The question is which pressure brings the lattice parameter a of ZnPbSe2 (P3m1) to 4.0644 Å, with a tolerance of 0.0070 Å. It is answered with PBE calculations in VASP. The available settings are limited to 0, 1, 2 and 4 GPa.

The initial run is at 0 GPa. It gives 4.1388 Å.

The last result is too high. Given that pressure usually shortens the lattice parameters, the search moves to 2 GPa. This setting yields 4.0678 Å.

This is within the tolerance, and the search ends here.